# Dependence of the refractive index of RbF (rock salt) on share of F replaced by Cl

The question is which share of F replaced by Cl brings the refractive index of RbF (rock salt) to 1.46, within 0.01. It is answered by PBEsol calculations carried out with Quantum ESPRESSO 7.5. Runs are available at 0, 25, 50, 75 and 100 % and at no intermediate or further settings.

A first run at 75 % results in 1.52. The result is too high. A second run at 50 % is needed to see the direction of the change and gives 1.50. The change was in the right direction but too small. Going further, to 25 %, gives 1.48. The last step went in the right direction but not far enough, so the next run is at 0 %. It gives 1.46. This is within the tolerance, so the search ends after four runs.